Calculations with PET-OMat-S in UPET are used to locate the strain along [0001] under uniaxial stress at which the mean nearest-neighbour distance of TiTa4NbC6 (P3m1) equals 2.2293 Å to within 0.0004 Å. Runs are available only at 0, +0.8, +1.6 and +2.4 %.

The search starts at 0 %, where the value is 2.2212 Å.

The result so far is too low. Since stretching a crystal usually moves its atoms apart, the next run uses +0.8 %, which gives 2.2238 Å.

The last two results, joined by a straight line, point to about +2.49 %. We run the nearest available setting, +2.4 %, and obtain 2.2295 Å.

The search is complete after three runs, since this value is within the tolerance.